Finding a target minimum direct gap among crystals of space group C2/m

We search 15 crystals of space group C2/m for a minimum direct gap of 0.92 eV within 0.20 eV, running HSE06@PBE in GPAW on one candidate after another. These calculations use structures previously relaxed with r2SCAN+D3(BJ).

Below, the table shows the mean atomic mass already available for all candidates.

```
candidate    mean atomic mass (u)
ZrHf2Se2S4                   81.6
SiCl3                        33.6
As2Te3                      106.5
GeSn2Se6                     87.1
Hf2SnS6                      74.2
Mg3Bi2S2Cl8                  55.9
BiBr3                       112.2
YCl3                         48.8
SiBr3                        66.9
TeCl                         81.5
PtSn2S6                      69.4
BiS2                         91.0
MoSeS                        69.0
Ga2SeS                       62.6
SnH4N2F2                     21.0
```

Earlier results show a trend within crystals of space group C2/m. A higher mean atomic mass mostly comes with a smaller minimum direct gap, which points to the next candidate. We start with TeCl, which gives 1.59 eV. Above target. Next comes BiS2, with a higher mean atomic mass (91.0 u), and the result is 1.86 eV. The value for BiS2 goes the wrong way despite its mean atomic mass. The rule of thumb has limits, and the search carries on. To bring the value down, we pick a crystal with a higher mean atomic mass, As2Te3 at 106.5 u. It gives 0.90 eV. This crystal satisfies the target of 0.92 eV within the tolerance, and the search closes after three runs.